**The volume per atom across crystals of space group C2/c: looking for a given value**

The goal is to find which of 13 crystals of space group C2/c has a volume per atom of 17.86 Å³, within 0.20 Å³. The volume per atom is calculated with MACE-MPA-0 in MACE, one candidate at a time.

The table below shows the known mean atomic mass of each candidate.

| candidate | mean atomic mass (u) |
|---|---|
| Ga2GeO5 | 37 |
| ScInSi2O7 | 30 |
| NaTiSi2O6 | 22 |
| NaFeSn2O6 | 41 |
| Zr2HfO | 94 |
| ScTaO4 | 48 |
| CuAg2O3 | 55 |
| Na2TaNbO6 | 42 |
| Li2PbO3 | 45 |
| Na4B2O5 | 18 |
| Cu2PbO2 | 73 |
| Na2TiO3 | 24 |
| LaScO3 | 46 |

We use a trend to guide the search. For crystals of space group C2/c, earlier results link a higher mean atomic mass to a larger volume per atom in most cases.

1. The first candidate is Li2PbO3. Its volume per atom comes out as 11.28 Å³.
2. Since the value is too low, the search moves to a higher mean atomic mass. The next candidate is Zr2HfO, with 94 u. It gives 17.98 Å³.

The target of 17.86 Å³ is met within the tolerance. The search over crystals took two runs.